This section looks at the Fermi velocity of TiIr3 (Cu3Au type). We look for the pressure where it equals 5.880 ×10⁵ m/s, within 0.007 ×10⁵ m/s. All runs use HSE06 in the unnamed code. The runs are limited to 0, 2, 4, 6 and 8 GPa.

At 2 GPa, the first run gives 5.769 ×10⁵ m/s. The result is too low. One run is not enough to show the direction. So we also run at 4 GPa, which gives 5.806 ×10⁵ m/s. From the last two runs, a straight line puts the target near 8.0 GPa. We use 8 GPa, which is nearest. This gives 5.878 ×10⁵ m/s. That is close enough to the target of 5.880 ×10⁵ m/s. The search stops here.